A target minimum optical phonon frequency among crystals of three elements

Among 9 crystals of three elements, we look for one with a minimum optical phonon frequency of 100.50 cm⁻¹, within 5.00 cm⁻¹. Each candidate is calculated in turn, using HSE06 in the unnamed code.

Earlier calculations give the following values of bulk modulus for the candidates.

| candidate | structure | bulk modulus (GPa) |
|---|---|---|
| GaAu5P | P4/mmm | 115.76 |
| MgHfF6 | R-3 | 72.27 |
| Ta2Al3Pt | P6_3/mmc | 192.62 |
| ZrTa3C4 | Pmmm | 321.20 |
| AlGa2Co2 | P-3m1 | 157.15 |
| Al2W3Mo3 | R32 | 260.97 |
| SrAgGe3 | I4mm | 61.99 |
| NbNi2Rh | P4/mmm | 246.89 |
| NbW4Mo | C2/m | 297.60 |

In earlier results for crystals of three elements, candidates with a higher bulk modulus have mostly had a higher minimum optical phonon frequency, which points the search in a useful direction.

For the first candidate, GaAu5P, the calculation gives 28.79 cm⁻¹. Since this falls short, we choose a candidate with a higher bulk modulus, namely Al2W3Mo3 (260.97 GPa). Its result is 133.51 cm⁻¹. From a straight line through the last two results, the target should lie at a bulk modulus of about 215.20 GPa. Among the remaining crystals, Ta2Al3Pt is closest with 192.62 GPa. Its result is 84.40 cm⁻¹. Too low. The next candidate, NbNi2Rh, has a higher bulk modulus (246.89 GPa) and gives 131.36 cm⁻¹. The search ends without a match. On the results so far and the rule guiding the search, the crystal sought should have a bulk modulus between 192.62 GPa and 246.89 GPa, yet none of the untried candidates falls in that range. The closest result was that of Ta2Al3Pt, at 84.40 cm⁻¹.